Selecting among crystals that contain selenium by bulk modulus

Calculations with PBEsol in the unnamed plane-wave code are used to search 12 crystals that contain selenium for one with a bulk modulus of 184.6 GPa, within 4.0 GPa. Only one candidate is calculated at a time.

The following values of the volume per atom are available from earlier calculations.

```
candidate            volume per atom (Å³)
CdSn4Se5 (I4/m)                    25.623
Zn5TeSeS3 (R3m)                    21.472
Nb4SeS3 (P-6m2)                    15.744
BeCu2SiSeS3 (Cm)                   16.975
W2MoSe9 (Cmmm)                     31.730
ZnCd4Te3Se2 (R3m)                  30.411
MgCdSeS (Pmm2)                     25.282
ZnCu2PbSe2S2 (Fmm2)                21.726
In4SeS3 (Pm)                       23.765
Al4CdAs4Se (R3m)                   23.711
Ru4Te5Se3 (R3)                     19.996
Zn2TeSe (P-4m2)                    25.063
```

Among crystals that contain selenium, a larger volume per atom has mostly been found to go with a lower bulk modulus. The choice of candidates is guided accordingly. The search is begun with BeCu2SiSeS3, for which 91.8 GPa is obtained. Since the result falls short of the target, the next candidate should have a smaller volume per atom. Nb4SeS3 is chosen (15.744 Å³), and 183.6 GPa is obtained. This result is within the tolerance of the target, so the search among the crystals is complete.